### Screening crystals that contain antimony by maximum zone-centre phonon frequency without LO shift

The task was to find, among 13 crystals that contain antimony, one whose maximum zone-centre phonon frequency without LO shift was 168 cm⁻¹ within 20 cm⁻¹. Candidates were calculated one at a time with PET-OMat-S in UPET 0.3.1. Below is the mean atomic mass of each candidate, which was known before the search.

\begin{tabular}{lr}
\hline
candidate & mean atomic mass (u) \\
\hline
CaCd2Sb2 (P-3m1) & 102 \\
BaPd2Sb2 (P4/mmm) & 119 \\
Na2LaBiSb (P4/nmm) & 103 \\
Ca3Ag3SbP2 (P-6) & 70 \\
PbSb (P4/mmm) & 164 \\
K2TaSbO6 (P4/mmm) & 48 \\
AlGa5Sb6 (R3) & 92 \\
AlIn7Sb5P3 (P3m1) & 96 \\
Al3InSbAs2P (Amm2) & 62 \\
NaNi4Sb12 (Im-3) & 101 \\
Co3Cu3Sb2 (Amm2) & 76 \\
TaSbO5 (Cmcm) & 55 \\
Li4CuAuSb2 (R3m) & 66 \\
\hline
\end{tabular}

For crystals that contain antimony, a higher mean atomic mass had mostly come with a lower maximum zone-centre phonon frequency without LO shift in earlier results, so the search followed that trend.

The maximum zone-centre phonon frequency without LO shift of Na2LaBiSb, the first candidate, was 279 cm⁻¹. The value exceeded the target, so we moved to a higher mean atomic mass and took BaPd2Sb2 (119 u), which gave 174 cm⁻¹. That matched the target of 168 cm⁻¹, so the search stopped after two runs.